This search looks for the biaxial strain in the (11-20) plane that brings the band gap of Zn2In2CdO6 (R3m) to 0.366 eV within 0.007 eV, using CP2K with PBE. The geometries going into these calculations come from a prior relaxation with PBEsol. The settings available for a run are -1.6, -0.8, 0, +0.8 and +1.6 %, and nothing in between.

We start at 0 % and get 0.422 eV. This is too high. To find out which way the value moves, we make a second run at +0.8 % and get 0.366 eV. The result falls within the tolerance, which completes the search.